Calculations with PET-OMat-S in UPET determine the pressure at which the mean nearest-neighbour distance of Ba2ZrSnO6 (Fm-3m) comes to 2.2567 Å, within 0.0020 Å. The available settings are limited to 0, 2, 4, 6 and 8 GPa.

Starting at 0 GPa gives a value of 2.2769 Å.

It is known that pressure usually brings the atoms closer together. The value so far being too high, 2 GPa was chosen next and gave 2.2662 Å.

By a straight line through the two latest values, the target lies at about 3.8 GPa. At 4 GPa, the nearest setting, the result is 2.2563 Å.

This meets the target of 2.2567 Å within the tolerance, and the search stops after three runs.